**The mean nearest-neighbour distance of crystals that contain molybdenum: locating a target value**

The question to be answered is which of 9 crystals that contain molybdenum has a mean nearest-neighbour distance of 2.211 Å, within 0.020 Å. The mean nearest-neighbour distance is calculated for one candidate at a time with r2SCAN in VASP 6.6.1.

The mean atomic mass of each candidate is already known and is listed below.

| candidate | mean atomic mass (u) |
|---|---|
| CrMo (Cmmm) | 73.97 |
| Nb2Ru9Mo (P4/mmm) | 99.28 |
| ZrMo5N6 (C2/m) | 54.58 |
| Ta2MoN3 (P-6m2) | 83.31 |
| W2Mo (Immm) | 154.54 |
| Ca3HfMoO7 (I4mm) | 42.22 |
| Nb4WMo3 (P4/mmm) | 105.41 |
| Nb3WMo3 (R3m) | 107.20 |
| Ti2AlMoC2 (P6_3mc) | 40.45 |

The selection is guided by earlier results for crystals that contain molybdenum, in which a higher mean atomic mass mostly accompanies a larger mean nearest-neighbour distance.

A first calculation is made for Nb4WMo3, giving 2.788 Å.

As the result is too high, Ti2AlMoC2 is taken next, its mean atomic mass of 40.45 u being lower. The calculation gives 2.217 Å.

The search is concluded here, as this crystal gives the required value.